Screening crystals of space group R3 by effective hole mass

Goal: an effective hole mass of 0.707 mₑ, within 0.080 mₑ, among 12 crystals of space group R3. Method: r2SCAN in VASP 6.6.1, applied to one candidate after another.

Earlier calculations give the band gap of each candidate. The table lists these values.

\begin{tabular}{lr}
\hline
candidate & band gap (eV) \\
\hline
Li4TaNb3O12 & 3.97 \\
Si13Ge & 0.77 \\
NaHf2BiO6 & 3.67 \\
Ag6AsPO6 & 1.69 \\
SnAsPS6 & 0.44 \\
LaLuScAlO6 & 4.42 \\
Li2TaBiO6 & 2.05 \\
Zn2Ge2N3Cl3 & 1.65 \\
TaNbAg2O6 & 2.26 \\
ScAl2GaSe6 & 1.13 \\
AlIn5N6 & 0.63 \\
InSnPS6 & 1.00 \\
\hline
\end{tabular}

Among crystals of space group R3, a larger band gap mostly goes with a larger effective hole mass. Earlier results show this. It guides which candidate to try next. The first candidate is TaNbAg2O6. Its effective hole mass comes out as 1.825 mₑ. The result is too high. SnAsPS6 has a smaller band gap, namely 0.44 eV. It comes out at 0.472 mₑ. Drawing a straight line through the last two results gives about 0.76 eV for the band gap. Of those left, Si13Ge (0.77 eV) is nearest: 0.214 mₑ. The rule of thumb does not hold for Si13Ge. Its result moved away from the target. Clearly, the band gap is not the only factor. We are below the target. We pick a crystal with a larger band gap. That is Zn2Ge2N3Cl3, with 1.65 eV, and it gives 1.371 mₑ. The linear estimate from the last two results is a band gap of about 1.14 eV. Among the remaining candidates, ScAl2GaSe6 is nearest, with 1.13 eV. The result is 0.859 mₑ. Linear estimate from the last two results: band gap about 0.98 eV. Closest remaining candidate InSnPS6 (1.00 eV) gives 0.692 mₑ. This crystal is the one sought. The search took six runs.